The question considered here is which biaxial strain in the (001) plane brings the density of Zr2HfNbO8 (Pmm2) to 7.16 g/cm³, to within 0.02 g/cm³. It is answered by calculations in MACE with MACE-MPA-0. Runs were possible at -1, 0, +1 and +2 % only, and the discussion below is confined to these settings.

Beginning at 0 %, the first run returns 7.06 g/cm³. At -1 %, the calculation gives 7.16 g/cm³. This setting was selected because the preceding value was too low and because stretching a crystal usually lowers its density. This is sufficiently close to the target value of 7.16 g/cm³, and the search ends here.